## Which pressure gives InCu4Bi (P-6m2) the wanted volume per atom

The question is at which pressure the volume per atom of InCu4Bi (P-6m2) reaches 15.21 Å³, within 0.10 Å³. I answered it with PET-OMat-S calculations in UPET 0.3.1. The setup allows runs at 0, 4, 8 and 12 GPa and at no other settings.

The first run, at 0 GPa, gives 17.09 Å³.

The value so far is too high. Since pressure lowers the volume per atom, the next run was 8 GPa, which gave 15.69 Å³.

A straight line through the last two runs reaches the target at about 10.7 GPa. The nearest available setting is 12 GPa, which gives 15.19 Å³.

That is within the tolerance of the target, so the search ends here.